The band gap of Ga3InSe2S2 (P3m1) should reach 0.80 eV within 0.01 eV. The strain along [11-20] under uniaxial stress is varied to find the point. Method: PBE+D3(BJ), program: VASP 6.6.1. The choice is limited to -1, 0, +1 and +2 %. Runs at other settings are not possible.

Starting point: +1 %. Result: 0.76 eV.

The value lies below the target. A second run at 0 % should show the direction. It gives 0.83 eV. The target 0.80 eV lies between the results for 0 % and +1 %. These two are neighbours among the available settings. Both results are outside the tolerance. The closest is 0 %, at 0.83 eV. Linear interpolation puts the target at about +0.4 %.